Among 9 crystals that contain niobium, the task is to find one with a maximum zone-centre phonon frequency without LO shift of 315.9 cm⁻¹, within 10.0 cm⁻¹. Candidates were run with r2SCAN+rVV10 in VASP 6.6.1, one by one.

The candidates are listed below together with their mean atomic mass, which was already available.

```
candidate	mean atomic mass (u)
NbSn3S8 (P-3m1)	58.8
NbS2 (R-3m)	52.3
NbSe2 (R-3m)	83.6
TiNbC2 (P4/mmm)	41.2
NbW3Se8 (P-6m2)	106.3
NbPt3S8 (P-3m1)	77.9
NbN (rock salt)	53.5
NbO2 (R-3m)	41.6
NbSiC2 (R3m)	36.3
```

Earlier results for crystals that contain niobium show that those with a higher mean atomic mass mostly have a lower maximum zone-centre phonon frequency without LO shift. This guides the choice of the next candidate.

A first calculation for NbO2 yields a maximum zone-centre phonon frequency without LO shift of 552.2 cm⁻¹.

That is too high, so a crystal with a higher mean atomic mass comes next: NbPt3S8, with a mean atomic mass of 77.9 u. It gives 348.3 cm⁻¹.

The last two results, joined by a straight line, suggest a mean atomic mass of about 83.7 u. The nearest candidate still available is NbSe2 at 83.6 u. It gives 309.2 cm⁻¹.

That settles it. This crystal is the one looked for, after three runs in total.